## Searching films with (010) faces for a crystal with a chosen electron affinity

The task is to pick out, among 14 films with (010) faces, one with an electron affinity of 3.982 eV, within 0.100 eV. Each candidate is calculated in turn with WC in SIESTA 5.4.2.

The table below gathers the band gap of each candidate, taken from earlier calculations.

| candidate | crystal structure | film | band gap (eV) |
|---|---|---|---|
| ZnCu2GeSe2S2(010) | Pmn2_1 | 13.2 Å | 0.66 |
| SnSiO4(010) | Cmmm | 6.4 Å | 1.36 |
| Al3As2P(010) | Imm2 | 11.9 Å | 1.04 |
| CaO2(010) | C2/c | 7.1 Å | 2.65 |
| Cd4PbS5(010) | C2/m | 7.8 Å | 0.82 |
| YScO3(010) | P2_1/m | 5.6 Å | 3.42 |
| LiAg2Br3(010) | Cmmm | 8.4 Å | 1.13 |
| La3B3Se2O7(010) | – | 8 Å, Se at the surface | 1.64 |
| Sn2Sb2Se5(010) | Cm | 11.8 Å | 0.67 |
| KNa2Cl3(010) | Immm | 14.8 Å | 5.15 |
| Ta3N5(010) | Cmcm | 10.2 Å | 1.30 |
| La3B3S2O7(010) | – | 8 Å, S at the surface | 2.02 |
| PbCO3(010) | Pnma | 5.2 Å | 3.71 |
| LaBO3(010) | – | 8 Å, O at the surface | 3.80 |

Earlier results for films with (010) faces offer a useful guide: among them, a larger band gap mostly goes with a smaller electron affinity. That pattern shapes the choice of which candidate to try. The calculation begins with LaBO3(010) and returns 2.357 eV. That is too low, so the next candidate should have a smaller band gap: La3B3S2O7(010), with 2.02 eV. It gives 3.033 eV. Being too low, the result points towards a smaller band gap, so LiAg2Br3(010) is tried next. Its band gap is 1.13 eV, and it yields 3.902 eV. With that, the target of 3.982 eV is met within the tolerance, and the search has found its crystal after three runs.